The task is to find, among 13 crystals that contain copper, a crystal whose density is 7.945 g/cm³ to within 0.400 g/cm³. I run PET-OMat-S calculations in UPET for one candidate after another.

As a guide, here is the known mean atomic mass of each candidate.

```
candidate            mean atomic mass (u)
CuSO4 (I-4)                         26.60
Ni4CuSn2Sb (I4/mmm)                 82.19
Cd3Cu7Ag2 (P-4m2)                   83.15
Al5Cu4Au (C2/m)                     58.61
Cu2AgPt (Pmm2)                     107.51
TaCu (WC type)                     122.25
CuPt2 (I4/mcm)                     151.24
CoCu4 (C2/m)                        62.62
Al12CuPt3 (Im-3m)                   60.79
Al4Cu (I4/mmm)                      34.29
MnCoNiCu (P4mm)                     59.03
Cu3AsSe4 (I-42m)                    72.68
Ta2CuO6 (Cmmm)                      57.94
```

Earlier results on crystals that contain copper link a higher mean atomic mass to a higher density in most cases, and I rely on that when picking candidates.

I begin the search with Al12CuPt3 and obtain a density of 6.694 g/cm³.

The result lies below the target. Next I take Cu3AsSe4, with a higher mean atomic mass of 72.68 u, and obtain 5.463 g/cm³.

The rule of thumb fails for Cu3AsSe4: its result lies further from the target. So the mean atomic mass is only part of the picture, and I keep searching. To bring the value up, I go to a crystal with a higher mean atomic mass: Cd3Cu7Ag2 (83.15 u). It gives 9.166 g/cm³.

A linear estimate based on the last two results points to a mean atomic mass of about 79.70 u. With 82.19 u, Ni4CuSn2Sb is the closest candidate left. It gives 8.105 g/cm³.

The search ends with Ni4CuSn2Sb, whose value of 8.105 g/cm³ meets the target of 7.945 g/cm³.